Our target is a Debye temperature of 198.1 K, within 8.0 K, among 8 crystals that contain palladium. Candidates are calculated one at a time with PET-MAD-S 1.6 in UPET 0.3.1.

The mean atomic mass is already known for every candidate and is listed below.

| candidate | structure | mean atomic mass (u) |
|---|---|---|
| Pd3PtSi3Ge | Pm | 83.9 |
| KNaPdH4 | I-4m2 | 24.6 |
| K2PdF4 | P4/mmm | 37.2 |
| AuPdSn6Bi2 | P2 | 143.4 |
| Pd4Bi4TeSe3 | R3 | 135.5 |
| ZrPdSi2 | Pmc2_1 | 63.5 |
| PdPtSiGe | P2_1/m | 100.6 |
| AgPdSnSb | P3m1 | 113.7 |

We are guided by earlier results for crystals that contain palladium, in which a higher mean atomic mass mostly came with a lower Debye temperature.

1. We begin with K2PdF4, whose Debye temperature comes out at 250.8 K.
2. Since the value is too high, the next candidate should have a higher mean atomic mass. We chose ZrPdSi2, with 63.5 u, and found 373.8 K.
3. Against expectation, the value for ZrPdSi2 moved away from the target, so the mean atomic mass is only part of the picture. We continue nonetheless. To bring the result down, we pick a crystal with a higher mean atomic mass, namely AuPdSn6Bi2 (143.4 u), and obtain 147.3 K.
4. From a linear estimate based on the last two results, the target corresponds to a mean atomic mass near 125.5 u. The closest remaining candidate is Pd4Bi4TeSe3 (135.5 u), which yields 197.1 K.

This is close enough to 198.1 K to satisfy the tolerance, and we take this crystal as the result.